Setting the density of Fe2CoNi4Pt (Pmm2) by varying the strain along [010] under uniaxial stress

We search for the strain along [010] under uniaxial stress that sets the density of Fe2CoNi4Pt (Pmm2) to 10.315 g/cm³ within 0.009 g/cm³. Each run uses MACE-MPA-0 in MACE. Calculations are available only at 0, +1.5, +3 and +4.5 %.

We start at +3 %. This gives 10.373 g/cm³. The result to date is too high. The next step follows from the fact that stretching a crystal usually lowers its density. Setting +4.5 % gives 10.311 g/cm³. This agrees with the target within the tolerance, and the search ends. The exact value 10.315 g/cm³ corresponds to roughly +4.40 %, by interpolation between the runs.